We determine the biaxial strain in the (001) plane at which CdSn3S4 (Pm-3m) attains a mean nearest-neighbour distance of 2.7926 Å to within 0.0030 Å, using r2SCAN in VASP 6.6.1. Runs can be carried out only at -2.4, -1.6, -0.8 and 0 %, with no intermediate settings.

The search begins at 0 %, with a result of 2.8608 Å.
The value obtained so far is too high. It is known that stretching a crystal usually moves its atoms apart, so the search moves to -1.6 % and obtains 2.8151 Å.
Linear estimation from the two latest runs gives about -2.39 %. The nearest available setting is -2.4 %, which returns 2.7922 Å.
This value falls inside the tolerance, which concludes the search.

The runs, in the order carried out, are collected in the following table.

```
strain (%)  mean nearest-neighbour distance (Å)
0                                        2.8608
-1.6                                     2.8151
-2.4                                     2.7922
```